Here the biaxial strain in the (001) plane is varied until the calculated mean nearest-neighbour distance of NbMoC2 (Pmm2) lies within 0.001 Å of 2.214 Å. All runs use r2SCAN in GPAW 26.7.0. Calculations are limited to a fixed set of settings, namely -0.5, 0, +0.5 and +1 %.

Starting at +1 %, the workflow obtains 2.219 Å. The value obtained so far is too high. Because stretching a crystal usually moves its atoms apart, the search moves to 0 %, which gives 2.209 Å. The linear estimate from the last two runs is about +0.50 %. Taking the nearest available setting, +0.5 %, the calculation gives 2.214 Å. This result lies within the tolerance around the target of 2.214 Å, so the search stops here after three runs.

Each run mentioned above appears in the table below, listed in the order of execution.

| strain (%) | mean nearest-neighbour distance (Å) |
|---|---|
| 1 | 2.219 |
| 0 | 2.209 |
| 0.5 | 2.214 |